**A hunt through crystals of three elements for a target minimum direct gap**

The search is for one of 11 crystals of three elements with a minimum direct gap of 3.984 eV, give or take 0.100 eV. Each candidate is calculated in turn with LDA in GPAW 26.7.0. The structures themselves were not relaxed in these calculations. That step had been done earlier with r2SCAN.

Each candidate's mean atomic mass is known in advance, as the table shows:

```
candidate,structure,mean atomic mass (u)
Ba2NCl,R-3m,81
Lu3GaO6,R3,69
ScPO4,I4_1/amd,23
Li7NbAs4,C2/c,37
In2TeS2,I4_1md,84
Si2SnO6,C222,30
LuVO4,I4_1/amd,48
ZnSnO2,Imma,54
CdPbS2,P-4m2,96
K2IBr,P4/mmm,71
TiGeO4,P312,31
```

Past results for crystals of three elements point the way, since a higher mean atomic mass in these crystals has mostly come with a smaller minimum direct gap. Our first calculation, for ZnSnO2, gives 1.844 eV. That falls short of the target, which points to a lower mean atomic mass. The choice is ScPO4, with a mean atomic mass of 23 u, and it comes out at 4.772 eV. Drawing a straight line through the last two points suggests a mean atomic mass of roughly 31 u. The nearest remaining candidate is TiGeO4 (31 u), which gives 4.019 eV. That settles it: this crystal is the one we were after.